## Screening films that contain scandium for a target ionisation energy

We search 12 films that contain scandium for one with an ionisation energy of 4.0 eV (to within 0.1 eV), calculating candidates one by one with PBE in CP2K. The geometries used here come from earlier relaxations with PBEsol. From earlier calculations, the candidates have the following values of band gap.

```
candidate	crystal structure	film	band gap (eV)
LaScO3(001)	Pnma	8.5 Å	3.62
LiScTe4(001)	P2_1/c	13.9 Å	0.54
Sc2TeSeO(11-20)	R3m	5.5 Å	1.36
ScN(001)	rock salt	6.7 Å	0.15
CaSc2ZrO6(010)	P2_1/c	5.1 Å	3.45
ScIn2Cu3O6(010)	C2/m	4.9 Å	0.68
Sc2GaN3(10-10)	P-3m1	8.1 Å	0.82
ScTaO4(001)	P2/c	10.2 Å	3.37
Sc2AlGaN4(110)	P4/mmm	8.7 Å	0.49
Y2ScGaN4(11-20)	R3m	6.6 Å	1.37
YSc2In2N5(010)	Immm	7.0 Å	0.81
Sc3Al2N5(110)	C2/m	11.6 Å	0.68
```

Earlier results for films that contain scandium show that those with a larger band gap mostly have a higher ionisation energy, which guides our choice among them.

The first result, for ScN(001), is 3.5 eV. The result is below the target. Next is YSc2In2N5(010), with a larger band gap of 0.81 eV, giving 4.0 eV. This crystal fits the search, and no further candidates need to be checked.